Using GPAW with HSE06@PBE, we search for the biaxial strain in the (0001) plane at which the band gap of Si3Ge3N8 (P-6) equals 4.70 eV, allowing 0.02 eV. We used structures previously relaxed at the PBE level. Runs can be performed at -2, -1, 0, +1 and +2 %, but not at any intermediate setting.

At 0 %, the first result is 4.48 eV.
This is too low, and one run does not show which way to go, so we try +1 %, which gives 4.23 eV.
A straight line through the last two runs reaches the target at about -0.9 %. The nearest available setting, -1 %, gives 4.64 eV.
Not far enough yet. Continuing to -2 % gives 4.70 eV.
The result falls within the tolerance, and no further runs are needed.